Search among crystals that contain scandium for a target elastic constant C12

This search looked for an elastic constant C12 of 42.33 GPa, within 3.00 GPa, among 8 crystals that contain scandium. The elastic constant C12 was computed candidate by candidate with r2SCAN in the unnamed plane-wave code.

The mean nearest-neighbour distance of each candidate was known from earlier calculations and is listed below.

| candidate | structure | mean nearest-neighbour distance (Å) |
|---|---|---|
| ScIrSi3 | I4mm | 2.4403 |
| ScAl2GaSb4 | P4/mmm | 2.8686 |
| ScTe | NiAs type | 2.9499 |
| Sc2AlGaO6 | R3 | 1.9344 |
| BaScBO3F2 | P-62c | 1.8063 |
| Sc6AsN5 | P31m | 2.1327 |
| ScSe | NiAs type | 2.7455 |
| ScS | NiAs type | 2.6251 |

Earlier data on crystals that contain scandium linked a larger mean nearest-neighbour distance with a lower elastic constant C12 in most cases. This relation, limited to crystals that contain scandium, directed the search.

The first candidate was ScTe, with a calculated elastic constant C12 of 35.24 GPa. Since the value fell short of the target, ScSe was chosen for its smaller mean nearest-neighbour distance of 2.7455 Å. Its result was 40.60 GPa. It matched 42.33 GPa within the tolerance, which identified it as the crystal looked for. The search took two runs.